Selection of a crystal from crystals of space group P-3m1 by its longitudinal speed of sound

The question is which of 11 crystals of space group P-3m1 has a longitudinal speed of sound of 7.5 km/s, within 0.2 km/s. The longitudinal speed of sound is calculated for one candidate at a time with PBE in VASP 6.6.1. Earlier calculations provide volume per atom for all candidates, as summarised below.

```
candidate  volume per atom (Å³)
HfTi2N3                  10.341
CaMg2Bi2                 30.804
CaCd2As2                 24.811
CdPb2Se3                 27.790
Li2HfN2                  10.002
Sc3CuRu2                 16.731
Mg2GeO4                  11.365
Ge2PbSe3                 25.020
Sc2GaInO6                12.623
Ti2MoN3                   9.759
Al3NiCu2                 12.851
```

Since earlier results for crystals of space group P-3m1 show that a lower longitudinal speed of sound is mostly found together with a larger volume per atom, the candidates were chosen accordingly. For CaMg2Bi2, taken as the first candidate, 3.4 km/s is obtained. Too low a value is obtained, so the search moves to a smaller volume per atom. Sc2GaInO6, at 12.623 Å³, gives 6.5 km/s. This is too low, so a crystal with a smaller volume per atom is taken next: Ti2MoN3, with a volume per atom of 9.759 Å³. It gives 8.6 km/s. Taking the last two results as a straight line, the target corresponds to a volume per atom of roughly 11.259 Å³. Mg2GeO4 (11.365 Å³) is the nearest remaining candidate, and 6.9 km/s is obtained for it. From a straight line through the two most recent results, a volume per atom of about 10.798 Å³ is expected to meet the target. HfTi2N3, with 10.341 Å³, is nearest among those left and yields 7.6 km/s. This crystal meets the tolerance and is the one that was looked for.